Which biaxial strain in the (0001) plane gives KZnP (P6_3/mmc) a minimum direct gap of 0.863 eV, to a tolerance of 0.004 eV? Runs with PBE+D4 in CP2K settle the question. The settings open to calculation are restricted to -1, 0, +1 and +2 %.

Starting at 0 %, one obtains 0.946 eV. The result lies above the target. To learn which way to go, a second calculation is made at −1 %, giving 0.952 eV. The change moved away from the target, and +1 %, in the opposite direction, is tried next, giving 0.913 eV. The last step went the right way but not far enough, so the next run is at +2 %, further on. It gives 0.862 eV. This falls within the tolerance of the target, so the search ends. Interpolated between the calculated points, a value of exactly 0.863 eV lies at about +1.98 %.